At which share of Si replaced by Sn does the density of Si (diamond) come to 5.74 g/cm³, within 0.20 g/cm³? This was determined from PBEsol calculations in VASP 6.6.1. Only a fixed set of settings can be used for the runs, namely 0, 25, 50, 75 and 100 %.

A first calculation was made at 25 %, giving 3.63 g/cm³.

Too low a value is obtained. To find the direction, a further run was made at 75 %, with a result of 5.19 g/cm³.

A linear estimate from the last two runs puts the target at about 93 %. The closest setting available, 100 %, was used and gives 5.64 g/cm³.

The result is close enough to the target of 5.74 g/cm³, and three runs were needed in total.